# Surface energy as a selection criterion for films with (11-20) faces

Among 11 films with (11-20) faces, which one has a surface energy of 0.74 J/m², to within 0.09 J/m²? Candidates are calculated one after the other with PET-OMat-S in UPET. Values of the mean nearest-neighbour distance from earlier calculations are available for each candidate and are shown in the table below.

```
candidate         crystal structure    film  mean nearest-neighbour distance (Å)
AlInBi2(11-20)                 R-3m   8.5 Å                                2.979
MgTiIn2N4(11-20)              P-6m2   5.3 Å                                2.026
ZnHgS2(11-20)                  P3m1   5.9 Å                                2.351
ZnCdTe2(11-20)                  R3m   9.0 Å                                2.689
AlIn4Sb5(11-20)                 R3m   9.1 Å                                2.811
NbCrAlC(11-20)                P-6m2   4.5 Å                                2.166
AlAs(11-20)                wurtzite  12.1 Å                                2.455
GaAlN2(11-20)                  R-3m   7.3 Å                                1.993
CuCl(11-20)                wurtzite   3.7 Å                                2.216
Ca2N(11-20)                    R-3m   5.3 Å                                2.238
Cd2TeSe(11-20)                  R3m   4.5 Å                                2.663
```

Earlier results for films with (11-20) faces show that those with a larger mean nearest-neighbour distance mostly have a lower surface energy. This relation is used to guide the choice of candidates. For ZnCdTe2(11-20), the first crystal considered, the calculation gives 0.18 J/m². Since the result falls short of the target, the next candidate should have a smaller mean nearest-neighbour distance. AlAs(11-20), at 2.455 Å, is selected and yields 0.63 J/m². On a linear estimate from the last two results, the target corresponds to a mean nearest-neighbour distance of about 2.398 Å. The candidate nearest to this is ZnHgS2(11-20), at 2.351 Å, and the calculation gives 0.21 J/m². For ZnHgS2(11-20), the value departs from the target rather than approaching it. This indicates that other factors besides the mean nearest-neighbour distance play a role. The search goes on. As the result is too low, a candidate with a smaller mean nearest-neighbour distance is taken next. For NbCrAlC(11-20) (2.166 Å), the calculation gives 2.36 J/m². From the last two results, a linear estimate indicates a mean nearest-neighbour distance of approximately 2.305 Å. The next candidate is therefore Ca2N(11-20) (2.238 Å), with the result 0.74 J/m². The calculation for Ca2N(11-20) yields 0.74 J/m², which is within the tolerance. This concludes the search after five runs.